### A crystal with a chosen bulk modulus among crystals that contain nitrogen

We search 10 crystals that contain nitrogen for one with a bulk modulus of 181 GPa within 6 GPa, calculating the bulk modulus with PET-OMAD-S+D3(BJ) in UPET for one candidate at a time. For each candidate, the volume per atom is known from earlier calculations and appears in the table below.

| candidate | volume per atom (Å³) |
|---|---|
| MgZn5Al4N8 (C2) | 12.005 |
| Zn3GaBN4 (Cc) | 12.043 |
| Mg2SiSnN4 (I-4) | 11.990 |
| YScAlN3 (P3m1) | 10.942 |
| Sc2Al3GaN6 (Cm) | 9.325 |
| Zn2NCl (R3m) | 15.679 |
| Y2Al3GaN6 (P3m1) | 10.202 |
| Sc5AlN6 (C2/m) | 10.430 |
| Sc2Al3InN6 (P-3m1) | 9.718 |
| ScB7N8 (Cm) | 9.203 |

The choice follows a trend from earlier results for crystals that contain nitrogen: those with a larger volume per atom mostly show a lower bulk modulus.

The search begins with Zn3GaBN4, which yields 92 GPa.

Being below the target, this points to a crystal with a smaller volume per atom, and Sc2Al3GaN6, at 9.325 Å³, yields 228 GPa.

The straight line through the last two results meets the target at a volume per atom of about 10.264 Å³, so Y2Al3GaN6, with 10.202 Å³, comes next. It gives 210 GPa.

A linear estimate from the last two points suggests a volume per atom near 11.615 Å³. The closest remaining candidate is Mg2SiSnN4, at 11.990 Å³, giving 154 GPa.

The last two results place the target at a volume per atom of about 11.128 Å³ on a straight line. Nearest among the remaining crystals is YScAlN3 (10.942 Å³), which gave 202 GPa.

Search terminated without result. From the results so far and the search rule, the sought crystal should have a volume per atom between 10.942 Å³ and 11.990 Å³. None of the untried candidates falls in this interval. Closest value obtained: 202 GPa, for YScAlN3.